Among 10 crystals that contain tin, a crystal with a maximum zone-centre phonon frequency without LO shift of 898.65 cm⁻¹, within 30.00 cm⁻¹, is sought. Candidates are calculated one after the other with SevenNet-0 in SevenNet 0.13.0. Below, the candidates are listed together with their bulk modulus, known from earlier calculations.

```json
[
  {"candidate": "SiGe2SnO8", "structure": "Cmmm", "bulk modulus (GPa)": 202.40},
  {"candidate": "Cu2AgSn", "structure": "Amm2", "bulk modulus (GPa)": 97.62},
  {"candidate": "CuAuSn2", "structure": "Imm2", "bulk modulus (GPa)": 73.25},
  {"candidate": "Ba4HfSn3O12", "structure": "Im-3m", "bulk modulus (GPa)": 142.51},
  {"candidate": "NiAgSn2", "structure": "P-3m1", "bulk modulus (GPa)": 85.04},
  {"candidate": "SnPb6Se7", "structure": "R-3", "bulk modulus (GPa)": 41.50},
  {"candidate": "Si2GeSnO8", "structure": "Pmmm", "bulk modulus (GPa)": 235.58},
  {"candidate": "TiSnF6", "structure": "Fm-3m", "bulk modulus (GPa)": 43.68},
  {"candidate": "BaCaSn2O6", "structure": "Amm2", "bulk modulus (GPa)": 130.49},
  {"candidate": "GeSn2Pb", "structure": "Pmm2", "bulk modulus (GPa)": 34.51}
]
```

In choosing candidates, use is made of earlier results for crystals that contain tin, in which a higher maximum zone-centre phonon frequency without LO shift was mostly found where the bulk modulus was higher. A first calculation was made for SnPb6Se7, giving 121.76 cm⁻¹. The value is too low. The search moves to a higher bulk modulus. For SiGe2SnO8, with 202.40 GPa, the result is 808.62 cm⁻¹. A linear estimate from the last two results places the target near a bulk modulus of 223.49 GPa. The closest remaining candidate is Si2GeSnO8, at 235.58 GPa, for which 904.14 cm⁻¹ was obtained. The result matches the target, 898.65 cm⁻¹, and this crystal is accepted. The search is completed after three runs.